## Selecting from crystals that contain oxygen by Debye temperature

Our target is a Debye temperature of 300 K, with a tolerance of 10 K, somewhere among 9 crystals that contain oxygen. We calculate the candidates one by one with MACE-MPA-0 in MACE.

Earlier calculations have already provided the volume per atom of these candidates. They are listed here.

```
candidate    structure  volume per atom (Å³)
Ti3TaO8           P2/m                 11.14
SiSn3O8            R-3                 10.36
NbO2            rutile                 12.23
Na3SbO4          P-43n                 15.60
Mg2Zn9SnO12       P31m                 12.87
AlGaBi2O6           R3                 12.10
ScBO3             R-3c                 10.31
La2ZnSiO6          R-3                 11.59
TaNbIn2O8           P2                 12.59
```

In earlier results for crystals that contain oxygen, the Debye temperature has mostly been lower where the volume per atom is larger, so the volume per atom serves as a guide for picking candidates. We start with La2ZnSiO6, which gives 478 K. Too high, so we choose a larger volume per atom. The next candidate is Mg2Zn9SnO12 (12.87 Å³), which gives 316 K. Since the value is too high, we pick Na3SbO4, whose volume per atom is larger at 15.60 Å³. The calculation gives 306 K. That settles it after three runs: this crystal is the one we were looking for.